Adjusting biaxial strain in the (0001) plane to obtain a given density of states near the Fermi level for VSnSe2S2 (P3m1)

I want to find the biaxial strain in the (0001) plane at which VSnSe2S2 (P3m1) has a density of states near the Fermi level of 0.38 states/eV per atom, within 0.01 states/eV per atom. For this, I run PBE+D3(BJ) calculations in GPAW 26.7.0. The protocol allows runs at -1, 0, +1 and +2 % and at no other settings.

At +2 %, the first calculation yields 0.48 states/eV per atom. I began at the extreme setting of the range. That result was above the target, which leaves only the settings on one side. With +1 % I get 0.43 states/eV per atom.

Drawing a straight line through the last two runs puts the target at roughly 0.0 %. I take 0 %, the nearest available, and get 0.38 states/eV per atom. With this the target is met, and I close the search after three runs.

I list the complete sequence of runs below, in the order in which I performed them.

| strain (%) | DOS within 0.2 eV of the Fermi level (states/eV per atom) |
|---|---|
| 2 | 0.48 |
| 1 | 0.43 |
| 0 | 0.38 |